The question for TiSi2 (Fddd) is at which strain along [010] under uniaxial stress its volume per atom reaches 13.784 Å³, within 0.020 Å³. We answer it with r2SCAN calculations in the unnamed plane-wave code. It is worth keeping in mind that the runs are limited to a fixed set of settings, namely -1.5, -0.75, 0, +0.75 and +1.5 %.

We start at 0 % and obtain 13.966 Å³. Our current result is too high. We know from physics that stretching a crystal usually gives it more volume. This points to -0.75 % as the next setting, and the calculation gives 13.870 Å³. The linear estimate from the last two runs is about -1.42 %. The nearest available setting is -1.5 %, and there the value is 13.776 Å³. This is within the tolerance of the target, so the search ends here.